For Cd3Se2S (P3m1), find the strain along [0001] under uniaxial stress that gives a mean nearest-neighbour distance of 2.573 Å, to within 0.001 Å. You compute each setting with PBEsol in GPAW 26.7.0. For this task, you pick your runs from 0, +1.2, +2.4 and +3.6 % and from nothing else.

A first calculation at +2.4 % gives 2.582 Å.

The current value is too high. From physics we know that stretching a crystal usually moves its atoms apart, so 0 % is the sensible next choice. It yields 2.573 Å.

That meets the target within the tolerance. The search ends here, after two runs.